# Protocol: the biaxial strain in the (100) plane needed for a target density of Fe2PdPt (P4/mmm)

The question is at which biaxial strain in the (100) plane the density of Fe2PdPt (P4/mmm) reaches 13.23 g/cm³, within 0.03 g/cm³. I answer it with PBEsol calculations in VASP 6.6.1. The protocol allows runs at -3, -2, -1 and 0 % and at no other settings.

I start at 0 %. The result is 12.93 g/cm³. The result so far is too low. Since stretching a crystal usually lowers its density, I move to -1 %, which gives 13.04 g/cm³. A straight line through the last two runs reaches the target at about -2.7 %. The nearest available setting is -3 %, which gives 13.29 g/cm³. With the target between the values at -3 % and -1 %, the next run is at -2 %. It yields 13.16 g/cm³. The search ends without a match. Neighbouring settings -3 % and -2 % bracket the target of 13.23 g/cm³, yet both results stay outside the tolerance. I record -3 % as the closest, with 13.29 g/cm³, and note that linear interpolation puts the target at about -2.5 %.